### Which of the crystals that contain tin has the minimum direct gap we need

The question for this entry: which of 15 crystals that contain tin has a minimum direct gap of 1.66 eV, within 0.10 eV? We calculate the minimum direct gap with LDA in GPAW, one candidate at a time. Keep in mind that the geometries were taken from a PBE+D3(BJ) relaxation done beforehand.

Each candidate's mean atomic mass is known in advance and given below.

| candidate | mean atomic mass (u) |
|---|---|
| Ca2SnPbF8 (P4mm) | 47 |
| ZrSnSeS3 (P3m1) | 64 |
| ZrHfSn2S8 (Pm) | 64 |
| MgSnO2 (P4mm) | 44 |
| ZnSnTeSe (R3m) | 98 |
| ZnSnO2 (P4mm) | 54 |
| Na2SnH6O6 (R-3) | 18 |
| ZnSn3O4 (Pmm2) | 61 |
| GeSn3SeS7 (P3m1) | 61 |
| SnSeS (Cm) | 77 |
| SnBr2F2 (Cmmm) | 63 |
| ZnSnO2 (Imma) | 54 |
| MgSnO2 (Amm2) | 44 |
| HfSn2S6 (C2/m) | 68 |
| SnSeS (C2/m) | 77 |

For crystals that contain tin, earlier results show a minimum direct gap that is mostly smaller where the mean atomic mass is higher. We let this guide which candidate to try. We start with Na2SnH6O6, which gives 3.35 eV. Too high. The next candidate is ZnSnO2 (P4mm), with a higher mean atomic mass of 54 u, and it gives 1.77 eV. That is too high, so next we take a crystal with a higher mean atomic mass: ZnSn3O4, whose mean atomic mass is 61 u. It gives 1.70 eV. This is within the tolerance, so the search ends with this crystal after three runs.